Picking one of the crystals of space group Pm by its transverse speed of sound

Goal: find, among 11 crystals of space group Pm, one with a transverse speed of sound of 1.6 km/s (±0.1 km/s). Each candidate is calculated in turn with PET-OMAD-S in UPET.

Here are the candidates with their volume per atom, taken from earlier calculations:

| candidate | volume per atom (Å³) |
|---|---|
| HfTi2TaSi8 | 14.556 |
| ZrHfPd2Si4 | 15.825 |
| Zr3HfSi3Ge | 17.401 |
| Cd6Te3Se2S | 30.382 |
| Al2In2Sb3As | 29.990 |
| HfTi2NbSi8 | 14.573 |
| Mo4SiGe7 | 15.241 |
| Ti4Ge3C | 16.502 |
| HfTi2VSi8 | 14.141 |
| Al2Ga2Sb3As | 27.185 |
| ZrTiSiGe | 16.400 |

Among crystals of space group Pm, those with a larger volume per atom have mostly had a lower transverse speed of sound in earlier results. That guides which candidate to try.

First up: HfTi2TaSi8, giving 3.8 km/s. Too high. A larger volume per atom should help, so Cd6Te3Se2S (30.382 Å³) comes next and yields 1.6 km/s. That is the one, so no further candidates need to be checked.